Finding a target minimum direct gap among crystals that contain indium

We search 10 crystals that contain indium for a minimum direct gap of 1.6 eV within 0.1 eV, running PBEsol in CP2K on one candidate after another. The mean atomic mass is known beforehand for each candidate:

```json
[
  {"candidate": "Al2GaInP4", "structure": "R3m", "mean atomic mass (u)": 45},
  {"candidate": "Al4GaInN6", "structure": "Cm", "mean atomic mass (u)": 31},
  {"candidate": "GaInAsP", "structure": "R3m", "mean atomic mass (u)": 73},
  {"candidate": "GaInN2", "structure": "R-3m", "mean atomic mass (u)": 53},
  {"candidate": "AlInO3", "structure": "C2/m", "mean atomic mass (u)": 38},
  {"candidate": "Sc3InN4", "structure": "Pmmm", "mean atomic mass (u)": 38},
  {"candidate": "Sc4InN5", "structure": "R-3m", "mean atomic mass (u)": 36},
  {"candidate": "YInN2", "structure": "P3m1", "mean atomic mass (u)": 58},
  {"candidate": "ScIn3C3", "structure": "P6_3/mmc", "mean atomic mass (u)": 61},
  {"candidate": "LiInC", "structure": "P6_3/mmc", "mean atomic mass (u)": 45}
]
```

Within crystals that contain indium, a higher mean atomic mass mostly means a smaller minimum direct gap, as earlier results show. This trend steers the selection.

The search begins with LiInC. Its minimum direct gap comes out at 0.3 eV.

That is too low, so the next candidate has a lower mean atomic mass: Al4GaInN6, at 31 u. It gives 2.4 eV.

Fitting a straight line to the last two points gives a mean atomic mass of roughly 36 u. Of the remaining crystals, Sc4InN5 comes closest at 36 u. It yields 1.3 eV.

After three runs, the search stops with no hit. The rule that guides it points to a mean atomic mass from 31 u to 36 u, and the remaining candidates all lie outside that window. Sc4InN5 comes closest, with 1.3 eV.